### A search by density among crystals that contain nitrogen

The task: among 8 crystals that contain nitrogen, find a crystal with a density of 7.9 g/cm³, within 0.2 g/cm³. MACE 0.3.16 with MACE-MPA-0 calculates one candidate after another.

The known mean atomic mass of all candidates appears in the following table.

```
candidate,structure,mean atomic mass (u)
DyYN2,P4/mmm,69.9
YSc2Ga2InN6,C2,43.1
Ga4AsP2N,Pm,53.7
TaV6N7,R-3,41.8
B6P5N,P31m,19.5
Y6AlGaN8,P3m1,46.4
HfNb2MoN4,P2/m,64.5
Al4B4As3N5,P3m1,27.9
```

Earlier results for crystals that contain nitrogen show that those with a higher mean atomic mass mostly have a higher density, and this guides the choice of the next candidate. The first candidate, Al4B4As3N5, gives 3.9 g/cm³. The result lies below the target. We therefore turn to Ga4AsP2N, whose mean atomic mass of 53.7 u is higher, and obtain 4.7 g/cm³. The value falls short, so the search moves to a higher mean atomic mass. DyYN2, at 69.9 u, returns 7.8 g/cm³. With this result, the search has found the crystal it needs.